At what biaxial strain in the (010) plane is the mean nearest-neighbour distance of GaIn2Sb3 (Cc) 2.7048 Å, to within 0.0010 Å? We find out with PET-OMat-S+D3(BJ) calculations in UPET 0.3.1. Runs are possible only at -1, -0.5, 0, +0.5 and +1 %.

A run at 0 % opens the search with 2.7149 Å. With the value too high, the search turns to -0.5 %, because stretching a crystal usually moves its atoms apart. The run gives 2.7100 Å. The linear estimate from the last two runs is about -1.03 %. We run at -1 %, the closest available setting, and get 2.7048 Å. With this result inside the tolerance, the search ends. It takes three runs in all.

All runs described above appear here in the order of their execution.

```
strain (%)  mean nearest-neighbour distance (Å)
0                                        2.7149
-0.5                                     2.7100
-1                                       2.7048
```